**Worked exercise: finding the strain along [010] under uniaxial stress that gives Ge4Se3S (Pm) a chosen effective hole mass**

The task is to find the strain along [010] under uniaxial stress that brings the effective hole mass of Ge4Se3S (Pm) to 1.072 mₑ, within 0.010 mₑ. Each run is a calculation with r2SCAN+rVV10 in VASP 6.6.1. The allowed settings are -2, -1, 0 and +1 %, and no others.

Start with a run at -2 %. This gives 0.987 mₑ. A first result below the target at the outermost setting leaves only one direction open. The search therefore turns to 0 % and finds 1.178 mₑ.

A straight line through the last two runs reaches the target at about -1.1 %. The nearest available setting is -1 %. It gives 1.075 mₑ. That is close enough to 1.072 mₑ. No further run is needed.